# Which of the crystals that contain aluminium has the wanted shear modulus

The task is to find which of 16 crystals that contain aluminium has a shear modulus of 73 GPa, to within 3 GPa. We work through the candidates one by one. The calculations use PET-OMAD-S in UPET.

The following table gives the volume per atom of every candidate, taken from earlier calculations.

<table>
<tr><th>candidate</th><th>structure</th><th>volume per atom (Å³)</th></tr>
<tr><td>Al2CdTe2Se2</td><td>Ama2</td><td>28.6</td></tr>
<tr><td>Al2InP3</td><td>I-4m2</td><td>22.0</td></tr>
<tr><td>Al4GaIn3As8</td><td>Amm2</td><td>24.7</td></tr>
<tr><td>AlGa2In5P8</td><td>Pm</td><td>23.4</td></tr>
<tr><td>Al2In</td><td>I4/mmm</td><td>19.4</td></tr>
<tr><td>Sc4AlInSb6</td><td>Cm</td><td>33.7</td></tr>
<tr><td>Al4Ga5InSb10</td><td>Pm</td><td>29.4</td></tr>
<tr><td>Y2ScAlN4</td><td>Cmmm</td><td>12.4</td></tr>
<tr><td>AlIn3As3P</td><td>Pm</td><td>26.1</td></tr>
<tr><td>ScAl2GaIn2N6</td><td>Cm</td><td>12.7</td></tr>
<tr><td>Al2GaIn2As3P2</td><td>Pm</td><td>23.8</td></tr>
<tr><td>AlIn2AsP2</td><td>Cm</td><td>24.5</td></tr>
<tr><td>AlGa5Bi6</td><td>P3m1</td><td>31.7</td></tr>
<tr><td>Al2NiRh</td><td>P4/mmm</td><td>12.5</td></tr>
<tr><td>Y2ScAl8InN12</td><td>Cm</td><td>12.0</td></tr>
<tr><td>Al2AsP</td><td>Cc</td><td>21.6</td></tr>
</table>

I used a trend from earlier results for crystals that contain aluminium. In these, a larger volume per atom mostly comes with a lower shear modulus.

We start with AlGa5Bi6. The result is 18 GPa. The value is too low, so the next crystal needs a smaller volume per atom. We try Al2In (19.4 Å³) and get 11 GPa. The result for Al2In moved away from the target. This goes against the rule of thumb. So volume per atom is not all that counts. We continue the search. Since the result is too low, we look for a smaller volume per atom. Y2ScAl8InN12 has 12.0 Å³. Its result is 79 GPa. A straight line through the last two results puts the target at a volume per atom of about 12.7 Å³. Of the crystals left, ScAl2GaIn2N6 comes closest, at 12.7 Å³. It gives 72 GPa. That matches the target of 73 GPa within the tolerance. The search ends with this crystal.